### Search among crystals of space group R32 that contain nitrogen for a target elastic constant C44

A crystal with an elastic constant C44 of 90.43 GPa, within 3.00 GPa, is sought among 8 crystals of space group R32 that contain nitrogen. One candidate at a time is calculated with SevenNet-l3i5 in SevenNet 0.13.0. We list the formation energy of the candidates in the table below. The values are taken from earlier calculations.

```
candidate  formation energy (eV/atom)
VMo2N3                          -0.60
NbCrWN3                         -0.45
Ta2WN3                          -0.80
Ta2NbN3                         -1.16
CrWMoN3                         -0.34
VW2N3                           -0.48
VCr2N3                          -0.77
Ta2VN3                          -1.07
```

Among crystals of space group R32 that contain nitrogen, a higher formation energy mostly goes with a lower elastic constant C44. This is known from earlier results. We use it to choose the next candidate.

Starting with NbCrWN3, the result is 54.18 GPa. Since the value is too low, VMo2N3 is taken next for its lower formation energy of -0.60 eV/atom. The result is 91.89 GPa. This value is within the tolerance. The search ends with this crystal, after two runs.